I looked for the biaxial strain in the (001) plane at which Mg2SiSnN4 (C2) has a mean nearest-neighbour distance of 1.902 Å, allowing 0.001 Å either way, and used r2SCAN in VASP 6.6.1 for every run. Runs can be done at 0, +1.2, +2.4 and +3.6 % and at no other setting.

The search began at 0 %, with a result of 1.891 Å. The value so far is too low. Since stretching a crystal usually moves its atoms apart, I moved to +1.2 %, which gave 1.899 Å. The direction was right, but the step was too short, so the next run was at +2.4 %. It gave 1.906 Å. This search ended without a match. +1.2 % and +2.4 % are next to each other among the available settings, and their results enclose 1.902 Å, yet both fall outside the tolerance. I record +1.2 % as the closest, with 1.899 Å. Interpolating linearly between them puts the target at about +1.7 %.

The table below lists every run described above, in the order in which I made them.

| strain (%) | mean nearest-neighbour distance (Å) |
|---|---|
| 0 | 1.891 |
| 1.2 | 1.899 |
| 2.4 | 1.906 |